Finding a match for a given effective hole mass in crystals that contain aluminium

This memo tracks a search over 12 crystals that contain aluminium. Target effective hole mass: 0.47 mₑ, within 0.02 mₑ. Runs use LDA in CP2K, one crystal at a time. The candidates and their minimum direct gap, as found in earlier calculations, are as follows.

| candidate | structure | minimum direct gap (eV) |
|---|---|---|
| AlGaInP3 | P3m1 | 1.0 |
| Ga3AlN4 | Cm | 2.5 |
| Al4Ga2As4PN | C222 | 0.4 |
| AlInB2N4 | P3m1 | 0.9 |
| AlIn2N3 | I-4m2 | 0.6 |
| Al4SbAs3 | R3m | 0.9 |
| Sc2AlGaSe6 | R3 | 1.2 |
| Sc2AlIn2N5 | R3m | 2.3 |
| ScAlO3 | P6_3/mmc | 3.2 |
| AlAs | zinc blende | 2.1 |
| Al2SeS | P6_3mc | 2.2 |
| AlInTeSe | P3m1 | 0.4 |

Earlier results for crystals that contain aluminium show that a larger minimum direct gap mostly goes with a larger effective hole mass. This guides the choice.

Start: ScAlO3, with an effective hole mass of 0.83 mₑ. Above target. Next candidate: AlAs, whose minimum direct gap is smaller at 2.1 eV. Result: 0.24 mₑ. The last two results, on a straight line, point to a minimum direct gap of about 2.5 eV. Ga3AlN4 (2.5 eV) is nearest and gives 0.51 mₑ. A linear estimate puts the target at about 2.4 eV in minimum direct gap. The nearest candidate left is Sc2AlIn2N5, with 2.3 eV. Result: 0.68 mₑ. For Sc2AlIn2N5 the result moved away from the target. The minimum direct gap is a rough guide only. We continue. Being too high, this points towards a smaller minimum direct gap. The candidate Al2SeS, with a minimum direct gap of 2.2 eV, gives 0.47 mₑ. The target was 0.47 mₑ. This crystal meets it, so the search stops.